Our goal was a density of 6.35 g/cm³, within 0.01 g/cm³, for Ba3Sc2HfO9 (P-3m1). The question was which biaxial strain in the (0001) plane gave this, and we found out by calculation with vdW-DF-cx in SIESTA. We could only run calculations at -1, -0.5, 0, +0.5 and +1 %, so we limited the search to these settings.

We began with a run at +1 %, which gave 6.24 g/cm³. We were too low at this stage. Since stretching a crystal usually lowers its density, we moved to +0.5 %, on the side that should correct this. That run gave 6.27 g/cm³. From the last two points, a straight line gave about -0.83 % for the target. The nearest available setting was -1 %. It gave 6.38 g/cm³. A linear estimate from the last two runs put the target near -0.59 %. We used -0.5 %, the closest setting we could take, and obtained 6.35 g/cm³. That was close enough, and the search ended here.